Which of 10 crystals that contain selenium has a density of 6.432 g/cm³, within 0.100 g/cm³? We calculate the density one candidate at a time with LDA in SIESTA 5.4.2.

Known values of the mean atomic mass for the candidates:

| candidate | structure | mean atomic mass (u) |
|---|---|---|
| Bi4Te3Se3 | R-3m | 145.56 |
| TiNbSeS3 | P3m1 | 52.65 |
| Zn4Te2SeS | P-42m | 78.47 |
| ScPbSe2I | I-4m2 | 107.40 |
| Sc2SeC | R3m | 45.22 |
| V3Se4 | C2/m | 66.96 |
| ZnCd3Se2S2 | Cm | 78.08 |
| PtSn2Te3SeS2 | P3m1 | 106.49 |
| Cd2Sn2Se3S | R3m | 91.40 |
| NbPtSe4 | P2_1/m | 100.64 |

We use a trend from earlier results for crystals that contain selenium: where the mean atomic mass is higher, the density is mostly higher.

1. We start with PtSn2Te3SeS2, which gives 7.361 g/cm³.
2. Above target. Cd2Sn2Se3S has a lower mean atomic mass, 91.40 u, and gives 6.454 g/cm³.

That matches 6.432 g/cm³. The search ends after two runs.